# Finding the biaxial strain in the (0001) plane at which Hf2Ti2CN3 (R3m) reaches a target density

Target: a density of 9.526 g/cm³ (tolerance 0.020 g/cm³) for Hf2Ti2CN3 (R3m), to be reached by adjusting the biaxial strain in the (0001) plane. Method PBE, code VASP 6.6.1. Calculations are limited to -1, 0, +1 and +2 %.

The search begins at 0 %, which gives 9.665 g/cm³.

Stretching a crystal usually lowers its density. With the value too high, +2 % is the next setting, and it yields 9.403 g/cm³.

From the last two runs, a linear estimate gives roughly +1.1 %. The closest setting that can be used is +1 %. It yields 9.533 g/cm³.

This is within the tolerance, and the search ends after three runs.